A mean nearest-neighbour distance of 3.00 Å, within 0.02 Å, is the target of this search among 11 crystals of space group P4mm that contain sulfur. For each candidate, the mean nearest-neighbour distance is obtained from a separate rev-vdW-DF2 calculation in VASP. Before the search, the mean atomic mass of each candidate is already available, as shown in the following table.

```
candidate,mean atomic mass (u)
Au2Rh2CS,107.31
PbSnS2,97.51
ZnGeS2,50.53
Pb2SeS,131.36
BeSnS2,47.96
Cd4TeSe2S,95.91
ZnPbS2,84.17
ZnSnS2,62.05
MgCuS2,37.99
CdSnS2,73.81
SnPb3S4,108.57
```

In earlier results for crystals of space group P4mm that contain sulfur, the mean nearest-neighbour distance is mostly larger when the mean atomic mass is higher. The selection of candidates is based on this.

A first calculation is made for ZnSnS2, yielding 2.51 Å.

This result is below the target, so a crystal with a higher mean atomic mass is taken next: SnPb3S4, whose mean atomic mass is 108.57 u. It gives 2.82 Å.

The last result falls short of the target. A candidate with a higher mean atomic mass is therefore calculated: Pb2SeS (131.36 u), which yields 3.00 Å.

This crystal is therefore accepted as the one looked for, and the search is concluded.